This page records a search for the biaxial strain in the (110) plane at which the volume per atom of Ag (fcc) comes to 17.269 Å³, with a tolerance of 0.030 Å³. All runs use r2SCAN in the unnamed plane-wave code. The set of possible runs is fixed: -1.5, -0.75, 0, +0.75 and +1.5 %.

At -0.75 %, the first value obtained is 17.160 Å³. The current value is too low. It is known that stretching a crystal usually gives it more volume, so +0.75 % is the sensible next step. The run at +0.75 % gives 17.417 Å³. On a straight line through the two most recent points, the target would be met at about -0.11 %. The closest available setting, 0 %, gives 17.288 Å³. That is close enough to the target of 17.269 Å³, and the search stops after three runs.